# Finding a given volume per atom among crystals that contain magnesium

The task is to find, among 14 crystals that contain magnesium, one with a volume per atom of 33.8 Å³, within 0.8 Å³. Candidates are calculated one by one with r2SCAN+D4 in the unnamed plane-wave code. The table lists the mean atomic mass of each candidate, which is already known:

\begin{tabular}{lrr}
\hline
candidate & structure & mean atomic mass (u) \\
\hline
Mg2Zn3SeS4 & I-4m2 & 45.2 \\
Mg5CdAs4 & P-42m & 53.4 \\
Mg3SeS2 & Cmcm & 36.0 \\
MgZnO2 & P4/mmm & 30.4 \\
Mg2Cd3Se5 & I-4m2 & 78.1 \\
Mg5ZnO6 & R3 & 23.6 \\
Mg2Zn3Te5 & R3m & 88.3 \\
MgGaInO4 & Imma & 39.0 \\
Mg4ZnCdSe6 & P3m1 & 62.4 \\
Mg5SeS4 & R3m & 32.9 \\
Mg6Se5S & P-62m & 47.7 \\
MgZn4CdSe6 & P3m1 & 72.7 \\
MgCdTe2 & Pmc2\_1 & 98.0 \\
MgO & rock salt & 20.2 \\
\hline
\end{tabular}

Among crystals that contain magnesium, those with a higher mean atomic mass mostly have a larger volume per atom. We use this trend to choose the next candidate. Mg2Zn3Te5 is calculated first and gives 30.2 Å³. Too low. Next comes MgCdTe2, whose mean atomic mass is higher at 98.0 u. Its result is 34.1 Å³. Its result meets the target of 33.8 Å³. This crystal is the answer.